**A search of crystals of space group Pmm2 for a chosen transverse speed of sound**

The aim is to identify, among 13 crystals of space group Pmm2, a crystal with a transverse speed of sound of 2.3 km/s within 0.1 km/s, calculating the transverse speed of sound of one candidate after another with SevenNet-0 in SevenNet 0.13.0.

The candidates are listed below together with their known mean atomic mass.

```
candidate,mean atomic mass (u)
VW2MoC4,70
CoCuAuPt,129
NbVN2,43
LuZrHf2,156
AgPtMo2,124
LiMn2InO4,37
Ni3Ir,92
TiSnPb2O6,68
Sc7GaN8,31
Fe2CoNi2Pt3,109
AlGa2InSb4,96
PtRhMo2,122
GeSn2Pb,129
```

Earlier results for crystals of space group Pmm2 show that those with a higher mean atomic mass mostly have a lower transverse speed of sound, and this guides the choice of candidates. Starting with PtRhMo2, the calculation gives 2.1 km/s. That is too low, so a crystal with a lower mean atomic mass is chosen next: AlGa2InSb4, whose mean atomic mass is 96 u. It gives 1.7 km/s. For AlGa2InSb4 the result departed from the target against expectation, showing that the mean atomic mass is only part of the picture. The search carries on from here. To bring the result up, a crystal with a lower mean atomic mass is needed, and VW2MoC4, with a mean atomic mass of 70 u, gives 3.4 km/s. A straight line through the last two results puts the target at a mean atomic mass of about 87 u. Of the candidates left, Ni3Ir comes nearest, at 92 u, and gives 2.3 km/s. The value is close enough to the target of 2.3 km/s, so the search ends with this crystal.